Exercise: find the biaxial strain in the (100) plane for which the density of Co3NiSi8 (C2/m) equals 4.84 g/cm³ to within 0.01 g/cm³. We use PBE, as implemented in VASP. The calculations are limited to the settings 0, +0.8, +1.6 and +2.4 %.

Start with a run at 0 %. This gives 4.94 g/cm³.

Physics helps here: stretching a crystal usually lowers its density. The current value is too high. So we move to +1.6 %. Its result is 4.84 g/cm³. The result at +1.6 %, 4.84 g/cm³, is close enough to 4.84 g/cm³. We stop after two runs.